For Zn5TeSeS3 (R3m), the biaxial strain in the (0001) plane giving a mean nearest-neighbour distance of 2.3931 Å within 0.0006 Å is located with Stillinger-Weber calculations in LAMMPS. Computations were restricted to -3.6, -2.4, -1.2 and 0 %.

At 0 %, the first run yields 2.3983 Å.
Because stretching a crystal usually moves its atoms apart, a value that is too high calls for -2.4 %. This gives 2.3892 Å.
A straight line through the last two runs reaches the target at about -1.4 %. The nearest available setting, -1.2 %, gives 2.3934 Å.
The target of 2.3931 Å is thus met within tolerance, after three runs.